Using PET-OMat-S+D3(BJ) in UPET, I went through 9 crystals that contain iodine one at a time to find one with a formation energy of -1.959 eV/atom, allowing 0.050 eV/atom. Values of mean nearest-neighbour distance for all candidates were available from earlier calculations, as follows:

| candidate | mean nearest-neighbour distance (Å) |
|---|---|
| CsRbGe2I6 (P4/mmm) | 3.189 |
| CsRbPb2I6 (P4/mmm) | 3.397 |
| CsRbSn2I6 (P4/mmm) | 3.345 |
| Rb2ICl (P4/mmm) | 3.558 |
| SbAsS2I2 (Pmc2_1) | 2.609 |
| ZrPI (P3m1) | 2.695 |
| Ag2HgI4 (I-4) | 2.823 |
| Rb2SrSnIBr5 (Pmmm) | 3.157 |
| Ca2PI (R-3m) | 2.948 |

Earlier results for crystals that contain iodine showed that those with a larger mean nearest-neighbour distance mostly had a lower formation energy, so I used that to guide the choice.

The search began with CsRbSn2I6, for which I got -1.192 eV/atom.

That was too high, so I took a crystal with a larger mean nearest-neighbour distance next: Rb2ICl, with a mean nearest-neighbour distance of 3.558 Å. It gave -1.940 eV/atom.

Since that was close enough to -1.959 eV/atom, this crystal was the one sought.